**Finding the strain along [001] under uniaxial stress that gives ZrNbCN (P4mm) a chosen volume per atom**

This section searches for the strain along [001] under uniaxial stress that brings the volume per atom of ZrNbCN (P4mm) to 11.607 Å³, to within 0.020 Å³, using r2SCAN calculations in the unnamed code. Runs are possible at -3, -1.5, 0, +1.5 and +3 %, and not at any setting in between.

At 0 %, the first run yields 11.742 Å³. Here the value is too high, and stretching a crystal usually gives it more volume. This points to -1.5 % as the next setting, which yields 11.619 Å³. This is close enough to the target to fall within the tolerance, and the search finishes with two runs.